Search among crystals of space group R-3m for a target Young's modulus

Candidates are taken from 9 crystals of space group R-3m and calculated one by one with MACE at the MACE-MPA-0 level, until one has a Young's modulus within 7.0 GPa of 173.7 GPa.

The table lists the volume per atom of every candidate, taken from earlier calculations.

| candidate | volume per atom (Å³) |
|---|---|
| YSc2Al2N5 | 10.895 |
| HfNbO4 | 10.768 |
| NaLi6BiO6 | 11.067 |
| YSc2Ga2N5 | 11.349 |
| YSc2In2N5 | 12.725 |
| Hf2BO | 13.177 |
| Ni3Pd4 | 13.667 |
| ScAuS2 | 23.020 |
| MgTl2N2 | 16.086 |

Trend used for selection, valid for crystals of space group R-3m: a larger volume per atom usually goes with a lower Young's modulus, according to earlier results.

1. The first candidate is Hf2BO. Its Young's modulus is 214.7 GPa.
2. Above target. A candidate with a larger volume per atom is taken: MgTl2N2, volume per atom = 16.086 Å³, giving 84.2 GPa.
3. A straight line through the last two results puts the target at a volume per atom of about 14.091 Å³. Of the candidates left, Ni3Pd4 comes nearest, at 13.667 Å³, and it gives 170.6 GPa.

This is the crystal being searched for, and the search ends.